Screening crystals that contain barium for a required shear modulus

We look among 14 crystals that contain barium for one with a shear modulus of 23.2 GPa, to within 4.0 GPa. Each candidate is calculated separately with LDA in SIESTA.

The formation energies of the candidates, known from earlier calculations, are as follows:

| candidate | structure | formation energy (eV/atom) |
|---|---|---|
| Ba3SrF8 | Pm-3m | -4.32 |
| BaSnSO6 | F-43m | -1.70 |
| BaAg2S2 | P-3m1 | -1.07 |
| BaSrH4 | P4/mmm | -0.71 |
| Ba2TiPbO6 | Fm-3m | -2.88 |
| BaPb2P2 | P-3m1 | -0.37 |
| BaAlS2F | P4/mmm | -2.38 |
| Ba2ZrSnO6 | P4/mmm | -3.24 |
| Ba3SrCl8 | Pm-3m | -2.96 |
| BaSiO3 | cubic perovskite | -3.07 |
| K2BaS2 | P-3m1 | -1.74 |
| BaPbO3 | Imma | -2.06 |
| Ba2ZrTaO6 | Fm-3m | -3.65 |
| BaMg3O4 | Pm-3m | -2.43 |

Among crystals that contain barium, a higher formation energy has mostly gone with a lower shear modulus in earlier results, and this guides which candidate to try next.

First up is Ba2TiPbO6, with a calculated shear modulus of 95.9 GPa. Too high. We move to a crystal with a higher formation energy, namely BaAg2S2 (-1.07 eV/atom), which gives 22.2 GPa. That meets the requirement, and this crystal is the one the search was after. The search took two runs.